Search over pressure for a target maximum zone-centre phonon frequency without LO shift in CaPd2 (cubic Laves)

Goal: find the pressure at which the maximum zone-centre phonon frequency without LO shift of CaPd2 (cubic Laves) reaches 273 cm⁻¹, within 2 cm⁻¹. Calculations with PBE in VASP are used to answer this. Runs can be done at 0, 1.5, 3, 4.5 and 6 GPa only.

Starting point 0 GPa yields 239 cm⁻¹. With the starting run at the edge of the range and its value too low, all remaining candidates lie on one side. Result for 3 GPa: 256 cm⁻¹.

A straight line through the last two runs reaches the target near 6.0 GPa. The nearest available setting is 6 GPa, which gives 272 cm⁻¹. That is within tolerance, so the search stops here.